Using PBEsol in VASP, I look for the thickness of a film with (010) faces at which WSiGe (Pmmn) reaches a surface energy of 2.12 J/m², within 0.01 J/m². I can run calculations only at the following settings: 4, 8, 12 and 16 Å.

I start at 16 Å and obtain 2.25 J/m². My first run used the setting at one end of the range, and its result came out too high. That leaves only settings on one side, so I ran 12 Å next, which gives 2.23 J/m². The last step went the right way but not far enough, so I go on to 8 Å. It gives 2.17 J/m². Right direction, but too short a step. I continue to 4 Å and get 2.12 J/m². This meets the target within the tolerance, which ends the search after four runs.